### Matching a desired minimum direct gap within films with (010) faces

Which of 12 films with (010) faces has a minimum direct gap of 0.53 eV, within 0.10 eV? Candidates are calculated one at a time with r2SCAN in VASP 6.6.1.

We list the mean nearest-neighbour distance of the candidates in the table below. The values are taken from earlier calculations.

<table>
<tr><th>candidate</th><th>crystal structure</th><th>film</th><th>mean nearest-neighbour distance (Å)</th></tr>
<tr><td>ScInN2(010)</td><td>Pmc2_1</td><td>18.3 Å</td><td>2.097</td></tr>
<tr><td>Au2O3(010)</td><td>Fdd2</td><td>9.6 Å</td><td>1.976</td></tr>
<tr><td>GaIn3P4(010)</td><td>Cm</td><td>8.1 Å</td><td>2.433</td></tr>
<tr><td>GaIn2Sb3(010)</td><td>Imm2</td><td>20.3 Å</td><td>2.727</td></tr>
<tr><td>Ga3Sb2As(010)</td><td>Imm2</td><td>6.3 Å</td><td>2.535</td></tr>
<tr><td>Ge6TeSe5(010)</td><td>Cm</td><td>5.9 Å</td><td>2.440</td></tr>
<tr><td>Al3Sb2As(010)</td><td>Imm2</td><td>12.7 Å</td><td>2.532</td></tr>
<tr><td>Ga4Sb3As(010)</td><td>Cm</td><td>10.6 Å</td><td>2.543</td></tr>
<tr><td>KCSN(010)</td><td>Pbcm</td><td>16.4 Å</td><td>1.720</td></tr>
<tr><td>KSeCN(010)</td><td>Pbcm</td><td>13.4 Å</td><td>1.760</td></tr>
<tr><td>HfO2(010)</td><td>Pca2_1</td><td>15.0 Å</td><td>2.051</td></tr>
<tr><td>CdSb(010)</td><td>Pbca</td><td>12.4 Å</td><td>2.807</td></tr>
</table>

The choice of candidates is guided by earlier results for films with (010) faces. In these, the minimum direct gap is mostly smaller when the mean nearest-neighbour distance is larger. The first calculation, for KCSN(010), gives 4.70 eV. Since the value is too high, GaIn2Sb3(010) is taken next for its larger mean nearest-neighbour distance of 2.727 Å. The result is 0.45 eV. This crystal meets the target within the tolerance. The search is complete.